The task: find the biaxial strain in the (10-10) plane at which ScAlN2 (R-3m) has a band gap of 0.66 eV, give or take 0.01 eV. Each trial is a PBEsol calculation run in VASP 6.6.1. For this exercise, a calculation can be done at -1, -0.5, 0, +0.5 and +1 %, but not in between or beyond these values.

As a starting point we take +1 %, which gives 0.71 eV.

We began at one end of the range and got a value above the target. The search can only continue in one direction now. Trying +0.5 % gives 0.69 eV.

That step helped but fell short. Going on to 0 % gives 0.66 eV.

The result falls within the tolerance, so the search is finished after three runs.